Finding a desired mean nearest-neighbour distance among crystals of space group Pm that contain selenium

We look among 15 crystals of space group Pm that contain selenium for one with a mean nearest-neighbour distance of 2.5575 Å, within 0.0100 Å. The mean nearest-neighbour distance is calculated for one candidate at a time, with MACE-MPA-0+D3(BJ) in MACE 0.3.16. For each candidate, the known mean atomic mass is given below.

| candidate | mean atomic mass (u) |
|---|---|
| In8Te2Se5S | 100 |
| Al2Ga6Te3Se3S2 | 72 |
| Hf2Se3S | 104 |
| Sb8Te5SeS6 | 94 |
| Al6Ga2Te3Se5 | 67 |
| Ga4Te2SeS | 81 |
| Sn4Se3S5 | 73 |
| W2Mo2TeSe7 | 103 |
| BiSbTe2Se | 133 |
| MgCd3Se2S2 | 73 |
| MoSeS | 69 |
| ZrSnSe2S2 | 72 |
| Bi4Sb4TeSe5S6 | 102 |
| Zn4Te3Se | 90 |
| Rb2Se2SN2O3 | 44 |

The choice follows a trend from earlier results for crystals of space group Pm that contain selenium: where the mean atomic mass is higher, the mean nearest-neighbour distance is mostly larger.

The first candidate is Al2Ga6Te3Se3S2. Its mean nearest-neighbour distance comes out at 2.4609 Å. Since this is too low, a crystal with a higher mean atomic mass is taken next: Ga4Te2SeS, with a mean atomic mass of 81 u, which gives 2.4632 Å. Since the value is too low, we try Sb8Te5SeS6. Its mean atomic mass of 94 u is higher. The result is 2.6690 Å. A linear estimate from the last two results points to a mean atomic mass near 87 u. The closest remaining candidate is Zn4Te3Se (90 u). Its result is 2.5535 Å. The result is close enough to 2.5575 Å, so this is the crystal looked for.